Fermi velocity across crystals of space group P-6m2: finding a crystal with a set value

The task is to find, among 10 crystals of space group P-6m2, a crystal whose Fermi velocity is 5.007 ×10⁵ m/s within 0.100 ×10⁵ m/s. Each candidate is computed in turn with PW91 in SIESTA 5.4.2.

The candidates, with their known mean atomic mass, are:

<table>
<tr><th>candidate</th><th>mean atomic mass (u)</th></tr>
<tr><td>TiAlW</td><td>86.23</td></tr>
<tr><td>HfAlW</td><td>129.77</td></tr>
<tr><td>Co2PI</td><td>68.94</td></tr>
<tr><td>ZnCdAsCl</td><td>72.04</td></tr>
<tr><td>ZrNbN2</td><td>53.04</td></tr>
<tr><td>AlInAs2</td><td>72.91</td></tr>
<tr><td>Ti2V</td><td>48.89</td></tr>
<tr><td>NbMoN2</td><td>54.22</td></tr>
<tr><td>TaAlW</td><td>130.59</td></tr>
<tr><td>ZrGeN2</td><td>47.97</td></tr>
</table>

Among crystals of space group P-6m2, earlier results show that the Fermi velocity is mostly higher where the mean atomic mass is higher. This rule guides the search. For AlInAs2, the first candidate, the result is 4.015 ×10⁵ m/s. Too low, then. Next is HfAlW, whose mean atomic mass of 129.77 u is higher, and it yields 6.053 ×10⁵ m/s. To bring the result down, the search picks a crystal with a lower mean atomic mass: TiAlW (86.23 u). It gives 4.956 ×10⁵ m/s. Since this crystal meets the target, the search is complete after three runs.